**Matching a target gap between filled and empty levels within a set of carbon-doped crystals that contain silicon**

The task is to find, among 8 carbon-doped crystals that contain silicon, a crystal with a gap between filled and empty levels of 0.335 eV within 0.010 eV. We calculate one candidate after another with GFN1-xTB, using tblite 0.8.0. From earlier calculations, I already know the change in volume per atom of every candidate:

| candidate | crystal structure | defect | change in volume (%) |
|---|---|---|---|
| Si | R-3m | C-doped, +1% biaxial strain in the (111) plane, cell of 32 atoms | −2.10 |
| SiGe | Imm2 | C-doped, −1.2% biaxial strain in the (110) plane, cell of 32 atoms | −2.78 |
| Si5PbN8 | R-3m | C-doped, cell of 28 atoms | 0.99 |
| SiGe3 | P3m1 | C-doped, cell of 32 atoms | −2.95 |
| Si2Ge | P-3m1 | C-doped, cell of 24 atoms | −4.93 |
| Si4Ge5Sn | Cm | C-doped, cell of 30 atoms | −4.96 |
| SiGe7 | P-43m | C-doped, cell of 64 atoms | −1.54 |
| Si3Ge | Cmcm | C-doped, +2.4% biaxial strain in the (010) plane, cell of 32 atoms | −2.92 |

To choose the next candidate, I rely on earlier results for carbon-doped crystals that contain silicon: those with a larger change in volume per atom mostly have a smaller gap between filled and empty levels. The search opens with C-doped SiGe7, which gives 0.000 eV. To raise the result, we look for a crystal with a smaller change in volume per atom. C-doped Si4Ge5Sn, at −4.96 %, gives 0.336 eV. This matches 0.335 eV within the tolerance, so the search ends here after two runs.